## Screening of crystals of four elements for a target Debye temperature

To identify a crystal with a Debye temperature of 385.6 K (tolerance 10.0 K) among 13 crystals of four elements, PET-OMat-S calculations were run in UPET for one candidate at a time. The volume per atom of each candidate, known from earlier calculations, is listed below.

```
candidate   structure  volume per atom (Å³)
AlCdAsSe          R3m                  26.2
Sr3HfMn2O9     P4/mmm                  12.6
TiCo2NiSi2     P2_1/c                  12.2
FeCoNiPt         P2/m                  12.5
Y2Pd2SiTe         R3m                  22.9
MgZn2Cd2S5        R3m                  23.1
BaHfTi2O6          R3                  12.8
Ag2AuPdSn2     P4/nmm                  20.1
Fe2CoNiB2        Fmm2                   8.8
TaWMoN3            R3                  10.5
ZrTiSiN           R3m                  14.2
ZrHf2TiN4        C2/m                  11.4
Sc5Al2InN8      I-4m2                  13.7
```

The choice was guided by earlier results for crystals of four elements, in which a larger volume per atom mostly went with a lower Debye temperature.

The first candidate was MgZn2Cd2S5, for which the Debye temperature came out as 281.9 K.

The next candidate, Ag2AuPdSn2, was chosen for its smaller volume per atom of 20.1 Å³, because the previous value was too low. It gave 146.7 K.

Contrary to the expected trend, Ag2AuPdSn2 gave a value further from the target, which showed that the volume per atom was not the sole factor. The search was continued. The next candidate, TaWMoN3, was chosen for its smaller volume per atom of 10.5 Å³, because the previous value was too low. It gave 552.9 K.

Fitting a straight line to the last two points gave a volume per atom of roughly 14.5 Å³ for the target. The candidate nearest to this, ZrTiSiN (14.2 Å³), gave 389.1 K.

This value agreed with the target of 385.6 K within the tolerance, and the crystal was taken as the one sought.